Suppose we need Li2MnCoP2 (P-4m2) with an in-plane stress of -0.980 GPa, within 0.200 GPa. Which biaxial strain in the (001) plane achieves this? Calculations with r2SCAN+rVV10 in the unnamed code will tell. Calculations are available only at the following settings: -1, -0.5, +0.5 and +1 %.

A first calculation at +1 % returns 1.967 GPa. The value so far is too high. Because more stretching needs more tensile stress, the next setting should lie on the side this indicates, so we try -0.5 %. It gives -1.078 GPa. This is within the tolerance, so the search ends.